The aim here is to find the uniaxial strain along z for which TiAl (P4/mmm) has a volume per atom of 15.83 Å³, to within 0.02 Å³. Calculations were carried out with the unnamed plane-wave code at the r2SCAN level. Runs are available at -3, -2.5, -2, -1.5, -1, -0.5 and 0 % and at no other settings.

A calculation at 0 % gives a value of 16.07 Å³.

The value obtained so far is too high. Since stretching a crystal usually gives it more volume, the next run was made at -1 %, which gives 15.91 Å³.

The last two values, joined by a straight line, point to about -1.50 %. Since -1.5 % is the closest available setting, it was used next and gives 15.83 Å³.

This lies within the tolerance, and the search ends here.